### Screening crystals that contain hafnium by density

Calculations with PET-MAD-S 1.6, run in UPET, are used here to find which of 11 crystals that contain hafnium has a density of 6.9 g/cm³, within a tolerance of 0.3 g/cm³, testing one candidate at a time.

The following table shows the mean atomic mass of each candidate, a property available before the search begins.

| candidate | mean atomic mass (u) |
|---|---|
| HfNF (P-1) | 70.5 |
| Hf2Ta3C5 (C2/m) | 96.0 |
| Hf2Te2HF3 (Fmmm) | 83.8 |
| ZrHfN2 (R-3m) | 74.4 |
| Hf4Al2CN (P-3m1) | 99.2 |
| Hf2In3Au3 (P-4m2) | 161.5 |
| Hf4BC3 (Pm-3m) | 95.1 |
| BaHfZn2 (P4/mmm) | 111.6 |
| HfTi (WC type) | 113.2 |
| ScHfN2F (P-6m2) | 54.1 |
| Sr2ZrHfO6 (Amm2) | 54.1 |

Earlier results for crystals that contain hafnium show that those with a higher mean atomic mass mostly have a higher density as well. This trend guides the choice among the candidates.

First in line is BaHfZn2, with a result of 7.8 g/cm³. This is too high, so the next candidate should have a lower mean atomic mass: Hf4Al2CN, with 99.2 u. It gives 10.3 g/cm³. Contrary to what the mean atomic mass suggested, Hf4Al2CN takes the result further from the target. The rule of thumb has its limits, and we carry on. To bring the value down toward the target, we take ScHfN2F, with a lower mean atomic mass of 54.1 u. Its result is 6.9 g/cm³. The value now falls within the accepted range around the target, so this is the crystal the search was after.